A c-axis lattice thermal conductivity at 300 K of 41 W/(m K), within 1 W/(m K), was sought among 9 crystals of four elements by calculating one candidate at a time with PET-MAD-S 1.6 in UPET. The transverse speed of sound of each candidate, as known from earlier calculations, is listed in the following table.

| candidate | structure | transverse speed of sound (km/s) |
|---|---|---|
| Al5SbAsP3 | R3m | 3.569 |
| Al3GaInSb5 | R3m | 2.294 |
| Al2GaSb2As | I-4m2 | 2.668 |
| Al3Ga2As3P2 | R3m | 3.340 |
| YAl2InN4 | I-4 | 3.609 |
| Al2BAsP2 | P3m1 | 4.448 |
| YAl2GaN4 | P-42m | 3.978 |
| Cu2AgAsSe4 | I-42m | 1.767 |
| Ba3TiSn2O9 | P-3m1 | 3.966 |

Among crystals of four elements, a higher transverse speed of sound has been found in earlier results to go mostly with a higher c-axis lattice thermal conductivity at 300 K, and the choice of candidates was guided accordingly. For Al3GaInSb5, the first candidate, the calculation gave 11 W/(m K). As the value fell short of the target, Ba3TiSn2O9, whose transverse speed of sound is higher at 3.966 km/s, was calculated next and gave 7 W/(m K). Against the rule of thumb, Ba3TiSn2O9 led away from the target. The transverse speed of sound is thus not the sole factor, and further candidates were considered. A crystal with a higher transverse speed of sound was needed after this low value, and Al2BAsP2, at 4.448 km/s, was calculated, giving 52 W/(m K). The target having been exceeded, YAl2GaN4 was chosen for its lower transverse speed of sound of 3.978 km/s. Its calculation gave 41 W/(m K). This crystal was therefore identified as the one sought, after four runs.